**Solution: choosing the pressure that gives TiN (rock salt) its wanted volume per atom**

Question: which pressure gives TiN (rock salt) a volume per atom of 9.24 Å³, within 0.01 Å³? It is answered by runs with PBEsol in the unnamed code. Runs can be done only at 0, 1.5, 3 and 4.5 GPa.

To begin, 0 GPa is tried, giving 9.29 Å³. Next step: 3 GPa, chosen because the value is too high and pressure lowers the volume per atom. This run gives 9.20 Å³. The straight line through the last two points meets the target near 1.7 GPa. Next, then, is 1.5 GPa, with 9.24 Å³. That result is close enough to the target of 9.24 Å³, and the search stops after three runs.

Listed below, in order of execution, are the runs described so far.

```
pressure (GPa)  volume per atom (Å³)
0                               9.29
3                               9.20
1.5                             9.24
```